**Choosing the biaxial strain in the (100) plane that gives Cs2Rb2BrCl3 (P4mm) a target minimum direct gap**

We search for the biaxial strain in the (100) plane that gives Cs2Rb2BrCl3 (P4mm) a minimum direct gap of 4.609 eV within 0.006 eV. The minimum direct gap is calculated with PBE in the unnamed code. Only the settings -0.8, 0, +0.8 and +1.6 % are available for calculation.

The first run, at +1.6 %, gives 4.514 eV. At the starting setting, which lies at one end of the range, the value came out too low. All remaining candidates lie on one side of this setting. Of these, 0 % was run next. Its result is 4.613 eV. This is within the tolerance. The search is complete.